The aim is to find the biaxial strain in the (0001) plane at which KNbSe2 (P6_3/mmc) has a maximum zone-centre phonon frequency without LO shift of 303.6 cm⁻¹, to within 0.7 cm⁻¹. Calculations use PBE in SIESTA 5.4.2. Calculations can be done at -3, -2, -1 and 0 % only, which sets the resolution of the answer.

At 0 %, the first result is 298.3 cm⁻¹.

Run one was made at the edge of the available settings. Its value was too low, which leaves settings on one side only. Setting -2 % comes next and gives 307.6 cm⁻¹.

From the last two runs, a linear estimate gives -1.1 %. At -1 %, the closest available setting, the result is 303.1 cm⁻¹.

With this, the target is met and the search is complete.